## Search among crystals of space group R-3m for a crystal with a given elastic constant C44

Candidates from 12 crystals of space group R-3m are calculated one by one with MACE-MPA-0 in MACE until one has an elastic constant C44 of 29.1 GPa within 4.0 GPa. The table lists the volume per atom of each candidate from previous calculations.

```
candidate   volume per atom (Å³)
Nb2NiRuSi2                15.967
CaZnO2                    12.032
Al2AsP                    17.206
Fe2Ni3                    11.336
Ta6Cr7                    14.808
Sc2AlGa2N5                10.167
In2CO                     14.130
Ta2Al3Cu                  15.008
Ca3Li3CdPb                28.023
Hg2SeS                    23.260
Zr5C2O3                   12.734
ZnPb6Te7                  33.596
```

Among crystals of space group R-3m, a larger volume per atom has mostly gone with a lower elastic constant C44 in earlier results. The choice is guided by this.

1. For the first candidate, Zr5C2O3, the elastic constant C44 is 79.5 GPa.
2. The value exceeds the target, so Hg2SeS, with a larger volume per atom of 23.260 Å³, comes next and gives 17.8 GPa.
3. Since the result is too low, we turn to a smaller volume per atom and take Nb2NiRuSi2 (15.967 Å³). It gives 51.8 GPa.
4. Being too high, the result calls for a larger volume per atom. Al2AsP, with 17.206 Å³, gives 49.1 GPa.

After four runs, the search (target: 29.1 GPa) ended without a match. The results and the guiding rule point to a volume per atom between 17.206 Å³ and 23.260 Å³, yet no remaining candidate lies in that interval. The closest result was 17.8 GPa, for Hg2SeS.